Which of 13 crystals that contain tin has a minimum direct gap of 2.559 eV, within 0.030 eV? The candidates were calculated one at a time with LDA in VASP to answer this. The crystal structures used here had been relaxed beforehand with r2SCAN+D3(BJ).

The following table gives the known mean atomic mass of each candidate.

| candidate | mean atomic mass (u) |
|---|---|
| ZnSnO2 (P4mm) | 54.0 |
| Sn4TeS7 (P3m1) | 68.9 |
| GeSn2Se5S (Cm) | 81.9 |
| Sn3Se5S (Cm) | 87.0 |
| ZrSn2S6 (C2/m) | 57.9 |
| SnH20Se2C8Cl4 (P2_1/c) | 15.3 |
| Sn2SeS3 (C2/m) | 68.8 |
| SnPbI6 (R3) | 135.9 |
| Pt2Sn3S10 (C2/m) | 71.1 |
| HfSn3S8 (P-3m1) | 65.9 |
| Sn2SeS3 (P2_1/m) | 68.8 |
| Sn2SeS3 (Cm) | 68.8 |
| SnSeS (P2_1/m) | 76.6 |

Among crystals that contain tin, a higher mean atomic mass has mostly gone along with a smaller minimum direct gap in earlier results, which served as a guide in this search.

Starting with Sn3Se5S, the calculation yields 0.664 eV. As the result falls short of the target, SnH20Se2C8Cl4, with a lower mean atomic mass of 15.3 u, is calculated next and gives 2.560 eV. This is the crystal that was sought, and the search ends here.